The aim is to identify, among 9 crystals that contain sulfur, a crystal whose effective electron mass is 0.185 mₑ within 0.040 mₑ. Calculations with PBE in FLEUR are performed on one candidate at a time. Previous calculations have established the minimum direct gap of each candidate, and these values are summarized in the table.

```
candidate        minimum direct gap (eV)
Ba4Se3S (Pm-3m)                    2.066
KYS2 (R-3m)                        3.043
KInS2 (R-3m)                       2.004
HfSnS4 (Imma)                      0.322
YAgS2 (R-3m)                       2.250
YTlS2 (R-3m)                       2.516
KLuS2 (R-3m)                       3.182
Sr2SO (R-3m)                       2.909
Sc2SO2 (I4/mmm)                    2.297
```

Earlier results for crystals that contain sulfur show that those with a larger minimum direct gap mostly have a larger effective electron mass, and this tendency guides the choice of candidates.

The first calculation concerns YAgS2 and yields an effective electron mass of 1.142 mₑ. Because this value is above the target, the next calculation concerns KInS2, whose minimum direct gap is smaller, at 2.004 eV. It returns 0.212 mₑ. This crystal thus satisfies the condition of the search, which ends here.